The aim is to find which of 11 bismuth-doped crystals has a substitution energy of 0.803 eV to within 0.200 eV. Candidates are taken one at a time and calculated with PBEsol in the unnamed code.

The table below gives the distance to the site's neighbours for each candidate, taken from earlier calculations.

| candidate | crystal structure | defect | mean distance to neighbours (Å) |
|---|---|---|---|
| CdGeAs2 | I-42d | Bi-doped, cell of 40 atoms | 2.75 |
| IrSn2 | fluorite | Bi-doped, cell of 24 atoms | 2.81 |
| Ge3Sn | P3m1 | Bi-doped, cell of 36 atoms | 2.82 |
| Ti2Sn | P6_3/mmc | Bi-doped, cell of 36 atoms | 2.94 |
| Al2CuAgTe4 | I-4 | Bi-doped, cell of 32 atoms | 2.70 |
| CdO | rock salt | Bi-doped, cell of 32 atoms | 2.38 |
| ZrTiP2Cl2 | – | Bi-doped, sheet, cell of 36 atoms | 2.93 |
| TiMo3N4 | P-6m2 | Bi-doped, cell of 32 atoms | 2.41 |
| GeSn2Te4 | P-1 | Bi-doped, cell of 35 atoms | 3.11 |
| HfTi2VO8 | Cmm2 | Bi-doped, cell of 24 atoms | 2.29 |
| ZnS | P6_3mc | Bi-doped, cell of 32 atoms | 2.58 |

In bismuth-doped crystals, as earlier results show, the substitution energy mostly decreases as the distance to the site's neighbours becomes larger. This served as our guide in the search. For Bi-doped TiMo3N4, the first candidate, the calculated substitution energy is 5.918 eV. To bring the value down, we take Bi-doped GeSn2Te4, which has a larger distance to the site's neighbours (3.11 Å). This gives 0.145 eV. The next candidate is chosen with a straight line through the last two results, which meets the target at a distance to the site's neighbours of about 3.03 Å. This is closest to Bi-doped Ti2Sn (2.94 Å), which gives 0.908 eV. This crystal therefore meets the requirement, which completes the search after three runs.